**How the energy above the undeformed crystal of CsPbCl3 (cubic perovskite) responds to biaxial strain in the plane normal to [111]**

We seek the biaxial strain in the plane normal to [111] for which the energy above the undeformed crystal of CsPbCl3 (cubic perovskite) equals 1.8 meV/atom within 0.1 meV/atom. The calculations are done with LDA using the unnamed code. Only the settings -2.5, -2, -1.5, -1 and −0.5 % were available for the runs.

A first calculation at −1 % returns 0.4 meV/atom. The value obtained so far is too low. Since the energy rises as the crystal is deformed further, the search moves to −2 %. This run gives 1.8 meV/atom. The result falls within the tolerance. In total, the search took two runs.